We looked for the biaxial strain in the (11-20) plane that brings the band gap of GaAlN2 (P3m1) to 4.40 eV (tolerance 0.01 eV), calculating with HSE06@PBE in GPAW 26.7.0. Before the calculations, the structures were relaxed using r2SCAN. Only -3, -2, -1 and 0 % can be used as settings for the runs.

A first calculation at −3 % yields 4.46 eV.

Starting from an extreme setting gave a value above the target. That leaves only the settings on one side, and −1 % comes next, at 4.32 eV.

The last two points, joined by a straight line, meet the target at about −2.1 %. We used −2 %, the nearest setting, which gives 4.40 eV.

Close enough to 4.40 eV, so the search is complete.